Question: which biaxial strain in the (0001) plane gives Al7Sb3As4 (R3m) a mean nearest-neighbour distance of 2.496 Å, within 0.001 Å? It is answered by runs with LDA in CP2K. Only the following settings are available: -0.5, 0, +0.5 and +1 %.

Run one is made at 0 % and gives 2.489 Å.
Here the value is too low. It is known that stretching a crystal usually moves its atoms apart, so +1 % is chosen next. The run gives 2.496 Å.
The search therefore ends here, after two runs, with a result close enough to 2.496 Å.